Which of these 12 chlorine-doped crystals reaches a substitution energy of -0.77 eV, within 0.08 eV? We find out by running PET-MAD-S 1.6 in UPET 0.3.1 on one candidate after another. Earlier calculations give us the distance to the site's neighbours of every candidate, listed below.

```
candidate   crystal structure                                                                 defect  mean distance to neighbours (Å)
Zr3HfSe8                    –                                      Cl-doped, sheet, cell of 36 atoms                           2.8439
LiInSe2              I4_1/amd                                             Cl-doped, cell of 32 atoms                           2.8420
Ni3Sn2S2                 R-3m                                             Cl-doped, cell of 28 atoms                           2.2391
ThGeTe                 I4/mmm                                             Cl-doped, cell of 30 atoms                           3.4819
CdTe                 wurtzite                                             Cl-doped, cell of 36 atoms                           2.9101
InN                  wurtzite                                             Cl-doped, cell of 36 atoms                           2.6173
Ga2Se3                     Cc                                             Cl-doped, cell of 50 atoms                           2.5737
TiSn3Se2S6                 Cm                                             Cl-doped, cell of 24 atoms                           2.7222
Ti5WC6                   C2/m                                             Cl-doped, cell of 36 atoms                           2.4420
Zr2SN2                   C2/m  Cl-doped, +2.4% biaxial strain in the (11-20) plane, cell of 35 atoms                           3.2270
ZrSiS                  P4/nmm                                             Cl-doped, cell of 24 atoms                           2.7759
ZrHf2C3                 P-3m1                                             Cl-doped, cell of 24 atoms                           2.5154
```

Earlier results give a guide for chlorine-doped crystals: when the distance to the site's neighbours is larger, the substitution energy is mostly lower.

First up is Cl-doped ZrHf2C3, with a substitution energy of -0.03 eV. Since the result is above the target, we pick Cl-doped Zr3HfSe8, with a larger distance to the site's neighbours of 2.8439 Å. Result: -0.74 eV. This is the crystal we were looking for, found after two runs.